Runs with r2SCAN in the unnamed plane-wave code are used to find the thickness of a film with (0001) faces that brings the electron affinity of SiO2 (P3_221) to 4.323 eV, within 0.008 eV. The choice is limited to 5.4, 9.1, 12.7 and 16.3 Å, since runs are possible only there.

The search starts at 16.3 Å, which gives 4.154 eV. Too low at the end of the range: the first run leaves only one side to search. Running 9.1 Å next gives 4.260 eV. Since the last step fell short, the search moves on to 5.4 Å, which gives 4.321 eV. That is close enough to 4.323 eV. The search needed three runs in all.

The following table gives every run in the sequence in which it was carried out.

```
thickness (Å)  electron affinity (eV)
16.3                            4.154
9.1                             4.260
5.4                             4.321
```